The aim is a volume per atom of 25.911 Å³ for ZnHgSe2 (P3m1), within 0.020 Å³, by changing the biaxial strain in the (0001) plane. Each setting was calculated with PBEsol, using VASP 6.6.1. Since the calculations can only be done at -0.5, 0, +0.5 and +1 %, the question really comes down to which of these settings gets closest.

Starting at 0 %, the value is 25.598 Å³. The current result is too low, and stretching a crystal usually gives it more volume. Putting those two together, the next setting to try was +0.5 %. It gave 25.756 Å³. A straight line through the last two runs reaches the target at about +0.99 %. The nearest setting available is +1 %, which gives 25.913 Å³. This is close enough to the target of 25.911 Å³, and the search ends after three runs.